The strain along [11-20] under uniaxial stress at which the density of YAgGe (P-62m) reaches 7.18 g/cm³, within 0.01 g/cm³, is sought by calculations with PET-OMat-S in UPET. Calculations can be carried out at -3, -2, -1 and 0 % and at no other settings.

The search is started at 0 %, where 7.12 g/cm³ is obtained. Because stretching a crystal usually lowers its density, and the value so far is too low, the search was moved to −1 %. A value of 7.15 g/cm³ was found. A straight line through the last two runs reaches the target at about −2.0 %. The nearest available setting, −2 %, gives 7.18 g/cm³. The tolerance is met, and the search is concluded after three runs.